## Target mean nearest-neighbour distance for LaMn2Si2 (I4/mmm) through adjustment of the biaxial strain in the (001) plane

For LaMn2Si2 (I4/mmm), we search for the biaxial strain in the (001) plane that brings the mean nearest-neighbour distance to 2.52 Å within 0.01 Å. Each run is a PET-OMat-S calculation in UPET 0.3.1. We can run the calculation at -3, -1.5, 0, +1.5 and +3 %, and at no other setting.

At 0 %, the first calculation gives 2.54 Å.

The result so far is too high, and stretching a crystal usually moves its atoms apart. On that basis the search continues with -1.5 %, which returns 2.52 Å.

This is within the tolerance, so the search ends here.